**Target maximum zone-centre phonon frequency without LO shift for SnO (P4/nmm): search over the biaxial strain in the (001) plane**

This page records a search for the biaxial strain in the (001) plane that gives SnO (P4/nmm) a maximum zone-centre phonon frequency without LO shift of 419.54 cm⁻¹, within 4.00 cm⁻¹. All runs were made with PBE+D3(BJ) in CP2K. Runs can be performed at the following settings only: 0, +1.2, +2.4 and +3.6 %.

A first run at 0 % gives 461.81 cm⁻¹.

Too high a value was returned by the first run, made at an extreme setting. This left settings on a single side, of which +1.2 % was taken next. It gave 440.61 cm⁻¹.

About +2.4 % is obtained as a linear estimate from the last two runs. +2.4 % is the nearest setting available, and 420.96 cm⁻¹ is found there.

With this, the target of 419.54 cm⁻¹ is met within the tolerance, and the search is ended.